At which pressure does the mean nearest-neighbour distance of CoSi2 (fluorite) reach 2.308 Å, within 0.001 Å? We answer this with LAK calculations in VASP. Runs are possible only at 0, 1.5, 3, 4.5 and 6 GPa.

We start at 0 GPa. The result is 2.314 Å. The current result is too high. It is known that pressure usually brings the atoms closer together. This points to 1.5 GPa, which gives 2.308 Å. This is within the tolerance, so the search ends.